## Tuning the transverse strain of TaMo3Se3S5 (Pm) by strain along [001] under uniaxial stress

Sought: the strain along [001] under uniaxial stress at which TaMo3Se3S5 (Pm) has a transverse strain of 0.034 %, within 0.007 %. Calculated with PBE+D3(BJ) in VASP. Runs are possible only at the following settings: -1.5, -0.75, +0.75 and +1.5 %.

The first run, at +0.75 %, gives -0.033 %. The value so far is too low. Since a crystal that is stretched in one direction usually shrinks across it, the next run uses -1.5 %, which gives 0.079 %.

Taking the last two runs as a straight line, the target falls at about -0.60 %. The closest setting available, -0.75 %, yields 0.038 %. This meets the target within the tolerance. The search ends after three runs.